Which of 11 crystals of three elements has a bulk modulus of 163.14 GPa, within 10.00 GPa? The bulk modulus is calculated for one candidate at a time with MACE-MPA-0 in MACE 0.3.16. For each candidate, the mean nearest-neighbour distance from earlier calculations is given in the table below.

```
candidate,structure,mean nearest-neighbour distance (Å)
HfGeO4,Cmmm,1.9525
ReMoB2,I-4m2,2.0872
FeNi2Pt2,R-3m,2.5578
Li6BiSb,Pmmn,2.8510
Ti3WSi4,Pm,2.4457
LaLuS3,C2/m,2.7155
AlCoCu,I4mm,2.4544
SnPb3Te4,Cmmm,3.2466
Co2NiCu,Cm,2.4658
ZrNiGe,half-Heusler,2.5529
Ta2RuW,P4/mmm,2.7791
```

For crystals of three elements, earlier results indicate that the bulk modulus is mostly lower when the mean nearest-neighbour distance is larger. The search makes use of this.

A first calculation for Co2NiCu yields 187.56 GPa. The value exceeds the target, so we turn to a larger mean nearest-neighbour distance and calculate ZrNiGe (2.5529 Å), which yields 153.55 GPa. No further crystals need to be examined, since this one meets the target within the tolerance.